Matching a target maximum zone-centre phonon frequency without LO shift of LaAl3Au (I4mm) through adjustment of the pressure

The question considered here is which pressure brings the maximum zone-centre phonon frequency without LO shift of LaAl3Au (I4mm) to 330.3 cm⁻¹, to within 2.0 cm⁻¹. It is answered by calculations in MACE 0.3.16 with MACE-MPA-0. Runs were possible at 0, 1.5, 3 and 6 GPa only, and the discussion below is confined to these settings.

The first calculation, at 6 GPa, gives 372.1 cm⁻¹. With the initial run placed at the end of the range and its result lying above the target, every remaining candidate setting lies on a single side. Of these, 3 GPa is taken next, and it gives 351.1 cm⁻¹. A linear estimate based on the last two runs places the target near 0.0 GPa. The closest setting that can be used is 0 GPa, and there the result is 329.4 cm⁻¹. This is sufficiently close to the target value of 330.3 cm⁻¹, and the search ends here.

The table that follows records each run in turn, from the first to the last.

```
pressure (GPa)  max. phonon at Γ, no LO shift (cm⁻¹)
6                                              372.1
3                                              351.1
0                                              329.4
```